### Searching crystals of three elements for a chosen band gap

Which of 14 crystals of three elements has a band gap of 4.26 eV, within 0.20 eV? We answer this by calculating the band gap with mTASK in VASP, one candidate after the other. We did not relax the structures with the same method: that step was done with PBEsol. The table below lists the mean atomic mass of each candidate, which is already known.

| candidate | structure | mean atomic mass (u) |
|---|---|---|
| GaAuS2 | I-42d | 82.7 |
| Na6SeS2 | I4/mmm | 31.2 |
| LiMgAs | half-Heusler | 35.4 |
| HfTiO4 | P2_1/m | 48.4 |
| Ga2HgSe2 | R-3m | 99.6 |
| ZrHfO4 | P2_1/m | 55.6 |
| HfSnO4 | P2_1/m | 60.2 |
| TiZnO3 | R-3 | 32.2 |
| Al2PtMo | P4/mmm | 86.2 |
| InAgSe2 | R-3m | 95.2 |
| Al2HgSe2 | R-3m | 82.5 |
| Al2PtRu | P4/mmm | 87.5 |
| LaNbS4 | C2/c | 60.0 |
| CdZnS2 | P3m1 | 60.5 |

Among crystals of three elements, a higher mean atomic mass has mostly gone with a smaller band gap in earlier results, and the search uses this to choose the next candidate. Our first calculation, for LaNbS4, gives a band gap of 0.98 eV. The target lies above this result, so the search continues with Na6SeS2, which has a lower mean atomic mass of 31.2 u. It yields 5.94 eV. From a straight line through the last two points, the target should lie near a mean atomic mass of 41.0 u. Among the remaining candidates, LiMgAs (35.4 u) is closest, and it yields 2.66 eV. A linear estimate based on the last two results points to a mean atomic mass of about 33.4 u. The nearest candidate still available is TiZnO3, with 32.2 u. It gives 4.15 eV. Its result is within the tolerance, so the search stops here with this crystal as the answer.